The question here is at which biaxial strain in the (001) plane the density of Y3Ge6N11 (P4bm) reaches 5.19 g/cm³, within 0.01 g/cm³. Calculations with PBEsol in VASP answer it. One thing to be aware of is that the setting cannot be varied freely. Runs are possible at 0, +0.5, +1 and +1.5 % and at no other values.

A first run at +0.5 % gives 5.28 g/cm³. The current result is too high, and stretching a crystal usually lowers its density. Putting those two together, the next setting to try was +1 %. It gave 5.23 g/cm³. A linear estimate from the last two runs suggests +1.40 %. I ran the nearest available setting, +1.5 %, and got 5.19 g/cm³. This result is within the tolerance, which ends the search.